The question is which pressure brings the mean nearest-neighbour distance of LiBS2 (R3m) to 1.9537 Å, within 0.0020 Å. Calculations with AM05 in SIESTA 5.4.2 answer it. The set of possible settings is limited to 0, 2, 4, 6 and 8 GPa.

First setting: 8 GPa. Result: 1.9347 Å. The value so far is too low. It is known that pressure usually brings the atoms closer together. This points to 4 GPa. The run there gave 1.9529 Å. This meets the target of 1.9537 Å within the tolerance. The search stops after two runs.